The target is a formation energy of −1.01 eV/atom, with a tolerance of 0.09 eV/atom, and the candidates are 10 crystals that contain titanium. Their formation energy is calculated individually with r2SCAN+rVV10 in the unnamed code.

For each candidate, the table below gives the mean nearest-neighbour distance obtained in previous calculations.

| candidate | structure | mean nearest-neighbour distance (Å) |
|---|---|---|
| TiTaRu2 | P2/m | 2.639 |
| Ba2CaTi3O9 | P-3m1 | 2.127 |
| TiNbSi | P-62m | 2.574 |
| Ti2AlMo | Heusler | 2.737 |
| Ti3Te5Se | R3 | 2.665 |
| ZrTiCo2Sb2 | P-4m2 | 2.567 |
| TiNiGe | P-62m | 2.453 |
| Ti2CS2 | I4/mmm | 2.231 |
| TiTaNbRu3 | P4mm | 2.661 |
| KTi2BiO6 | I-42m | 2.074 |

In earlier results for crystals that contain titanium, the mean nearest-neighbour distance and the formation energy mostly rise together, a larger mean nearest-neighbour distance corresponding to a higher formation energy. This trend directs the search. The first calculation, for KTi2BiO6, yields a formation energy of −2.67 eV/atom. The value lies below the target. Choosing a larger mean nearest-neighbour distance, the next candidate is TiNiGe at 2.453 Å, giving −0.69 eV/atom. Since the value is too high, the search moves to a smaller mean nearest-neighbour distance and takes Ti2CS2 (2.231 Å), which yields −0.96 eV/atom. This crystal is therefore the one sought, and the search ends.